**On the choice of biaxial strain in the (001) plane that gives MgSiN2 (Pna2_1) a desired band gap**

Calculations with PBE in VASP are used to determine the biaxial strain in the (001) plane at which MgSiN2 (Pna2_1) attains a band gap of 3.74 eV, to within 0.02 eV. Only the settings -0.8, 0, +0.8 and +1.6 % are open to calculation, which means that the value in question has to be located within this fixed set.

The first run, at 0 %, gives 3.99 eV. The value so far lies above the target, but one run alone does not reveal the direction in which to move, so a second is made at -0.8 %, giving 4.11 eV.

On a linear estimate based on the last two runs the target lies at roughly +1.67 %. Of the settings available, +1.6 % comes closest, and there the result is 3.74 eV. This meets the target: at +1.6 % the result is 3.74 eV, after three runs in all.

All of these calculations are gathered in the table that follows, in the order in which they were performed.

| strain (%) | band gap (eV) |
|---|---|
| 0 | 3.99 |
| -0.8 | 4.11 |
| 1.6 | 3.74 |